For Al2O3 (R-3c), the share of Al replaced by Ga is sought at which the lattice parameter c equals 13.3500 Å to within 0.0200 Å. The lattice parameter c is calculated with PBEsol using VASP 6.6.1. Only the settings 0, 25, 50, 75 and 100 % were available for the calculations.

The initial run at 50 % returned 13.2023 Å.

The value falls short of the target, and one run alone does not indicate the direction. A second run at 75 % gave 13.3426 Å.

This result falls within the accepted tolerance around the target of 13.3500 Å. No further setting was tested.